The strain along a shortest lattice vector under uniaxial stress is sought at which Bi4Te5Se (single layer) has a film height of 7.46 Å, with a tolerance of 0.01 Å. Calculations with PET-OMAD-S in UPET 0.3.1 decide the question. Calculations are available only at the following settings: -1, 0, +1 and +2 %.

The first run, at 0 %, gives 7.52 Å. The value is above the target. To find which way the setting must move, a second run is made at −1 %, which gives 7.55 Å. A straight line through the two most recent runs puts the target at roughly +2.0 %. The next run uses +2 %, the closest possible setting, and yields 7.46 Å. The result lies within the tolerance, so the search ends here.